# Finding a crystal with a chosen mean nearest-neighbour distance among crystals of space group R-3

The aim is to find, among 14 crystals of space group R-3, one whose mean nearest-neighbour distance comes to 2.026 Å, within 0.020 Å. I ran SevenNet-0 in SevenNet for one candidate at a time. Here are the candidates with their mean atomic mass, which I had before the search.

```
candidate   mean atomic mass (u)
AlInO3                      38.0
ScGaO3                      32.5
Si                          28.1
YCu3Se3                     73.8
TiCoO3                      31.0
LiTaO3                      47.2
LaAlO3                      42.8
MgGeSe3                     66.8
Ba2BiSbO6                   70.1
MgSnB2O6                    26.1
HfCdO3                      67.8
MnGeO3                      35.1
Li16Nb2N8O                  15.7
Mo6SnS8                     63.4
```

In my earlier results for crystals of space group R-3, those with a higher mean atomic mass mostly also have a larger mean nearest-neighbour distance. I used this to guide the choice, but only within crystals of space group R-3.

For the first candidate, ScGaO3, I obtained 1.992 Å.

Since the result was too low, the next candidate needed a higher mean atomic mass. I chose MnGeO3, with 35.1 u, and got 1.948 Å.

With MnGeO3 the value moved away from the target, which the rule of thumb did not predict. The mean atomic mass is not the whole story, and I continued. Since the result was too low, the next candidate needed a higher mean atomic mass. I chose AlInO3, with 38.0 u, and got 1.953 Å.

Too low. I picked LaAlO3 next, with a higher mean atomic mass of 42.8 u, and obtained 2.022 Å.

This crystal is the one I was looking for, so the search ends here.